# Finding the biaxial strain in the (001) plane that gives CoCu4IrWMo (Amm2) a chosen in-plane stress

For CoCu4IrWMo (Amm2), the task is to locate the biaxial strain in the (001) plane that gives an in-plane stress of -1.415 GPa, with a tolerance of 0.300 GPa. The runs are done with r2SCAN in VASP 6.6.1. The calculations can only be run at the following settings: -1, -0.5, +0.5 and +1 %.

A first calculation at +1 % yields 3.152 GPa. As more stretching needs more tensile stress, and the present value is too high, the search moves towards +0.5 %. With this setting we obtain 1.579 GPa. Drawing a straight line through the last two results, we expect the target near -0.45 %. We run the closest available setting, -0.5 %, and obtain -1.459 GPa. With this value inside the tolerance, the search is complete after three runs.

All of the runs discussed so far are collected in the following table in the order they were carried out.

| strain (%) | in-plane stress (GPa) |
|---|---|
| 1 | 3.152 |
| 0.5 | 1.579 |
| -0.5 | -1.459 |